**Finding the pressure that gives Ti3WTe3Se5 (P3m1) a chosen lattice parameter c**

At which pressure does the lattice parameter c of Ti3WTe3Se5 (P3m1) reach 26.34 Å, within 0.03 Å? We answer this with rVV10 calculations in the unnamed plane-wave code. We can run the calculation only at 0, 0.5, 1 and 2 GPa.

A first calculation at 2 GPa returns 25.87 Å. So far the value is too low. Given that pressure usually shortens the lattice parameters, the search turns to 0.5 GPa, where the calculation yields 26.34 Å. Here the result reaches the target of 26.34 Å within the tolerance, and the search ends.